The biaxial strain in the (100) plane at which AlGa5N6 (Cm) attains a band gap of 1.3 eV, within 0.1 eV, is sought through calculations with PBEsol+D3(BJ) in GPAW. The crystal structures were relaxed beforehand with PBE. Results are available solely for 0, +1.5, +3 and +4.5 %.

At 0 % the result is 2.1 eV. A value above the target at the outermost setting leaves settings on one side only. The next, +1.5 %, yields 1.9 eV. Continuing in the same direction to +4.5 % gives 1.3 eV. The target of 1.3 eV is thus met within the tolerance.